## Density of Ni2Ge (Pnma) as a function of biaxial strain in the (001) plane

At what biaxial strain in the (001) plane does the density of Ni2Ge (Pnma) come to 9.22 g/cm³, within 0.01 g/cm³? Calculations with PET-MAD-S 1.6 in UPET answer this. The runs are restricted to -2.25, -1.5, -0.75 and 0 %.

Run one, at -0.75 %, gives 9.18 g/cm³.

With the current value too low, the search moves to -1.5 %, because stretching a crystal usually lowers its density. This setting gives 9.24 g/cm³. The target of 9.22 g/cm³ lies between the results for the adjacent settings -1.5 % and -0.75 %, neither of which is within the tolerance. The search therefore ends without a match. The nearest result, 9.24 g/cm³, belongs to -1.5 %, and linear interpolation places the target at about -1.25 %.